# Selecting crystals that contain gallium by their band gap

We sought the crystal among 9 crystals that contain gallium whose band gap is 0.82 eV, within 0.07 eV. The band gap was calculated for one candidate at a time with PBEsol in VASP. The geometries come from an earlier relaxation with PBE.

For all candidates, the mean atomic mass is known in advance, as listed below.

| candidate | structure | mean atomic mass (u) |
|---|---|---|
| GaInAs2 | C2/m | 84 |
| Sc2AlGaInN5 | Cm | 37 |
| Ga5Co2Ru3 | R-3m | 77 |
| AlGa3As2P2 | Cm | 56 |
| Al3Ga2As5 | R3m | 60 |
| LuGaIn2O6 | R3 | 57 |
| BaCaGa4 | Pmmm | 76 |
| Hf2AlGa | Cmmm | 113 |
| YSc4Ga2InN8 | C222 | 40 |

In earlier results for crystals that contain gallium, crystals whose mean atomic mass is higher mostly have a smaller band gap. We rely on this trend when selecting candidates. The first candidate was GaInAs2, with a band gap of 0.00 eV. Since the value was below the target, we chose a crystal with a lower mean atomic mass. The choice was LuGaIn2O6, at 57 u, which gave 1.89 eV. A straight line through the last two results puts the target at a mean atomic mass of about 72 u. Of the remaining candidates, BaCaGa4 comes nearest, at 76 u, and it gave 0.00 eV. From the last two results, a linear estimate puts the target at a mean atomic mass of roughly 68 u. Among those left, Al3Ga2As5 is nearest with 60 u. It yielded 0.80 eV. It is therefore the crystal that was looked for. The search required four runs.